Among 13 crystals of four elements, we look for one whose band gap lies within 0.2 eV of 5.3 eV. The calculations use GPAW 26.7.0 at the GLLB-SC level, one candidate at a time. The crystal structures were relaxed beforehand with r2SCAN. The mean atomic mass of each candidate is already known and is listed below.

\begin{tabular}{lr}
\hline
candidate & mean atomic mass (u) \\
\hline
Zr2NbAlO8 (I-4) & 35.86 \\
Tl3AsSe2S (Cm) & 125.44 \\
Cs2YAgCl6 (Fm-3m) & 67.53 \\
Zn6WMoN8 (Pm) & 49.01 \\
AlGa2In2As5 (Cm) & 77.07 \\
Mg3HgSe2S2 (Cm) & 61.95 \\
Ba2HI2F (P-4m2) & 91.41 \\
Ba2TlPCl2 (P-6m2) & 96.82 \\
Cs2AgSbCl6 (Fm-3m) & 70.81 \\
Cd4TeSeS2 (Pm) & 90.04 \\
MgZnSiO4 (C2/m) & 25.97 \\
ZnCdSn2O6 (R3) & 51.12 \\
Sr2MgWO6 (I4/m) & 47.94 \\
\hline
\end{tabular}

Among crystals of four elements, a higher mean atomic mass has mostly gone with a smaller band gap in earlier results. The search uses this to decide which candidate to try.

The search starts with Cd4TeSeS2. Its band gap comes out at 1.1 eV. The result lies below the target. We therefore move to a lower mean atomic mass and try Zr2NbAlO8 (35.86 u), which gives 5.4 eV. That matches the target within the tolerance, and the search stops.